The task is to locate the biaxial strain in the (0001) plane at which YAl2GaO6 (R32) reaches a band gap of 2.21 eV, with a tolerance of 0.03 eV. Calculations were done with PBE in Quantum ESPRESSO 7.5. Runs are available only at 0, +1, +2 and +3 %.

A first calculation at 0 % returns 2.73 eV. Run one was made at the end of the range and returned too high a value. That leaves settings on one side only. +1 % comes next and gives 2.57 eV. From the last two points, a linear estimate places the target at about +3.2 %. The run at +3 %, the closest setting, returns 2.23 eV. That is within tolerance of the target, so the search stops here.